We have 11 crystals of space group R3m. We want one with a band gap of 0.80 eV, give or take 0.03 eV. Each candidate is calculated in turn, using LDA in CP2K 2026.2.

From earlier calculations, we have the following values of formation energy.

| candidate | formation energy (eV/atom) |
|---|---|
| Al3Ga4Sb7 | −0.1689 |
| BiSb3Se6 | −0.2541 |
| Mg3Zn5Te6Se2 | −0.6129 |
| CdCoTe2 | 0.0744 |
| ScGeBiTe4 | −0.5343 |
| SiGe5Sn2 | 0.0678 |
| GaBP2 | −0.1838 |
| Mg3Cd2Se2S3 | −1.0322 |
| InBiTeSe2 | −0.3265 |
| CdSnAs2 | −0.0260 |
| InBBi2 | 0.5785 |

Here a rule from crystals of space group R3m helps. As the formation energy goes up, the band gap mostly goes down in these crystals. We choose accordingly.

1. The first candidate is Mg3Cd2Se2S3. Its band gap comes out at 1.59 eV.
2. Above the target, so the next candidate should have a higher formation energy. InBiTeSe2, at −0.3265 eV/atom, gives 0.22 eV.
3. A linear estimate gives a formation energy of about −0.6253 eV/atom. We choose Mg3Zn5Te6Se2, whose formation energy of −0.6129 eV/atom is the closest remaining. The calculation gives 0.78 eV.

We have found the crystal we were looking for. The search is over.